Which strain along [010] under uniaxial stress gives ZnSnO3 (C2/m) a transverse strain of 0.606 %, within 0.060 %? This is found by calculation, with PET-OMat-S in UPET. The available settings are -2, -1, +1 and +2 %, and no others.

The search begins at +1 %, which gives −0.305 %. −1 % is tried next because the value so far is too low and a crystal that is stretched in one direction usually shrinks across it. The result is 0.306 %. Drawing a straight line through the last two results puts the target near −2.0 %. At −2 %, the nearest available, the value is 0.600 %. That meets the target of 0.606 % within the tolerance, so no further runs are needed.

Summary of every run, earliest first.

| strain (%) | transverse strain (%) |
|---|---|
| 1 | −0.305 |
| −1 | 0.306 |
| −2 | 0.600 |